### Crystals that contain sulfur: selection of a crystal with a given band gap

Among 15 crystals that contain sulfur, a crystal with a band gap of 0.718 eV ± 0.100 eV is sought. Candidates are calculated one after another using the unnamed code at the r2SCAN+rVV10+SOC level. Earlier calculations provide the mean nearest-neighbour distance for every candidate, as shown below.

```
candidate,structure,mean nearest-neighbour distance (Å)
ZrS2,CdI2 type,2.57
Bi2Te2S,R-3m,3.02
Mg2GaAuS4,I-42m,2.35
Mg2GaAgS4,I-42m,2.35
ScInS2,P6_3/mmc,2.72
InGe2BiS5,P3m1,2.60
PbBi2Te2S2,R-3m,3.00
H2C6S2I2O,P-1,1.43
HfS2,CdI2 type,2.54
KMg2GaS4,I-42m,2.42
WSeS,P-6m2,2.46
ZnPbS2,P-6m2,2.45
LiMg2GaS4,I-42m,2.34
InS,P6_3/mmc,2.52
ZrHfS4,P2/m,2.55
```

In earlier results for crystals that contain sulfur, the mean nearest-neighbour distance and the band gap mostly move in opposite directions: a larger mean nearest-neighbour distance goes with a smaller band gap. This trend is used in selecting the next candidate. A first calculation for KMg2GaS4 gave a band gap of 3.272 eV. To bring the value down, the search moved to a larger mean nearest-neighbour distance: Bi2Te2S, with 3.02 Å, gave 0.282 eV. A straight line through the last two results put the target at a mean nearest-neighbour distance of about 2.93 Å. Of the remaining candidates, PbBi2Te2S2 came nearest (3.00 Å) and gave 0.179 eV. Against the expected trend, PbBi2Te2S2 moved the value further from the target. Factors other than the mean nearest-neighbour distance therefore play a part, and the search goes on. As the last result is too low, ScInS2, with a smaller mean nearest-neighbour distance (2.72 Å), was calculated next and gave 0.574 eV. Joining the last two results by a straight line, the target corresponds to a mean nearest-neighbour distance of approximately 2.62 Å. The calculation for InGe2BiS5, the nearest remaining candidate at 2.60 Å, gave 0.000 eV. Contrary to expectation, InGe2BiS5 gave a result further from the target, so the mean nearest-neighbour distance cannot serve as the sole guide. Further candidates are considered. To bring the value up, the next pick had a smaller mean nearest-neighbour distance. It was ZnPbS2, whose mean nearest-neighbour distance was 2.45 Å, and the result was 0.763 eV. This crystal reproduces 0.718 eV within the tolerance and is therefore the one that was looked for.